Which pressure gives Mn3CdTe4 (P-3m1) a lattice parameter a of 4.0973 Å, within 0.0080 Å? Runs with PBE in VASP settle it. The search is limited to 0, 1.5, 3, 4.5 and 6 GPa, as runs at other settings are not possible.

The search starts at 0 GPa, with a result of 4.1779 Å. 3 GPa comes next, because pressure usually shortens the lattice parameters and the value so far is too high. It gives 4.0936 Å. That result is close enough to 4.0973 Å. The search stops after two runs. Between the runs, the target of 4.0973 Å lies at about 2.87 GPa.